Using the chgnet package and CHGNet 0.3.0, we search for the biaxial strain in the (110) plane at which Ba2SnPbO6 (Fm-3m) reaches a density of 7.50 g/cm³ within 0.01 g/cm³. Calculations are available only at the following settings: -1.6, -0.8, 0, +0.8 and +1.6 %.

We begin at +1.6 % and obtain 7.25 g/cm³. So far the result is too low. We know that stretching a crystal usually lowers its density. Following that, the next run uses +0.8 % and yields 7.31 g/cm³.

The linear estimate from the last two runs is about −1.73 %. Taking the nearest setting, −1.6 %, we find 7.50 g/cm³. Since this result is within the tolerance of the target, no further run is needed.